Runs with HSE06 in VASP were used to locate the biaxial strain in the (0001) plane at which the minimum direct gap of ZnTe (wurtzite) equals 2.060 eV to within 0.010 eV. These runs start from structures that had already been relaxed with r2SCAN. Runs are restricted to the following settings: -1.2, 0, +1.2 and +2.4 %.

The first run, at 0 %, gives 2.268 eV. That is too high, and one run does not show which way to go, so the second run is at +2.4 %. It gives 2.066 eV. The value is acceptably close to 2.060 eV, so no further runs are needed.